Task: find the thickness of a hydrogen-capped film with (001) faces at which the ionisation energy of Si (diamond) reached 5.401 eV, within 0.030 eV. Calculations were run with LDA in SIESTA. Settings available for the runs: 5.4, 10.9, 16.3 and 21.8 Å. Nothing in between could be run.

Run 1 was made at 16.3 Å and gave 4.944 eV. Too low. With only one point the direction was not known, so a second run followed at 10.9 Å, giving 5.077 eV.

Since the last step had not gone far enough, the next run went further, to 5.4 Å, and gave 5.397 eV. That met the target within the tolerance. The search was closed after three runs.